The aim is to identify, among 11 aluminium-doped crystals, a crystal whose substitution energy is -1.69 eV to within 0.20 eV. Candidates are calculated one after another with PBEsol using the unnamed plane-wave code.

The change in volume per atom of each candidate is known from earlier calculations and is listed below.

| candidate | crystal structure | defect | change in volume (%) |
|---|---|---|---|
| Hf2Ge | I4/mcm | Al-doped, cell of 24 atoms | 0.6 |
| Sb | R-3m | Al-doped, cell of 32 atoms | -1.2 |
| LiNi2P2 | I4/mmm | Al-doped, cell of 25 atoms | 0.5 |
| CoCuSi2 | Pmc2_1 | Al-doped, cell of 32 atoms | 2.5 |
| In3Ni5AgAu7 | Amm2 | Al-doped, cell of 32 atoms | -1.3 |
| ZnNi3O4 | R-3m | Al-doped, cell of 32 atoms | 0.3 |
| CoSi2 | fluorite | Al-doped, cell of 24 atoms | 1.0 |
| WMoSi4C6 | P3m1 | Al-doped, cell of 48 atoms | 0.7 |
| ScZrAgSe4 | Imma | Al-doped, cell of 28 atoms | -1.0 |
| PdPt3Si4 | Pm | Al-doped, cell of 32 atoms | 0.2 |
| FeCu2SnS4 | Fmm2 | Al-doped, cell of 32 atoms | -1.7 |

Among aluminium-doped crystals, a larger change in volume per atom has mostly gone with a higher substitution energy in earlier results, and the search uses this as a guide.

Calculated first, Al-doped CoSi2 has a substitution energy of 0.36 eV. The value is above the target. Next comes a crystal with a smaller change in volume per atom: Al-doped PdPt3Si4, at 0.2 %. Its result is -0.78 eV. To bring the result down, a crystal with a smaller change in volume per atom is chosen, namely Al-doped ScZrAgSe4 at -1.0 %, and it yields 2.48 eV. Against the guiding tendency, the value for Al-doped ScZrAgSe4 is further from the target. The search continues, taking this into account, since the change in volume per atom is not decisive on its own. As the result exceeds the target, the next candidate should have a smaller change in volume per atom. Al-doped In3Ni5AgAu7, with -1.3 %, yields -0.67 eV. As the result exceeds the target, the next candidate should have a smaller change in volume per atom. Al-doped FeCu2SnS4, with -1.7 %, yields -1.63 eV. This crystal is the one that was sought, and the search ends here.